Determination of the strain along [111] under uniaxial stress at which Si4Ge3C (P-43m) attains a specified mean nearest-neighbour distance

This record addresses the following question: at which strain along [111] under uniaxial stress does the mean nearest-neighbour distance of Si4Ge3C (P-43m) reach 2.178 Å, within 0.001 Å? The answer is determined by calculations with PBE in GPAW. The search is restricted to the computed settings, namely 0, +1, +2 and +3 %.

Starting at 0 %, the value obtained is 2.169 Å. As stretching a crystal usually moves its atoms apart, and the value obtained so far was too low, the search continued with +1 %. The result was 2.172 Å.

A linear estimate from the last two results places the target near +3.0 %. The closest setting, +3 %, gives 2.178 Å. This value lies within the tolerance of the target, and the search stops after three runs.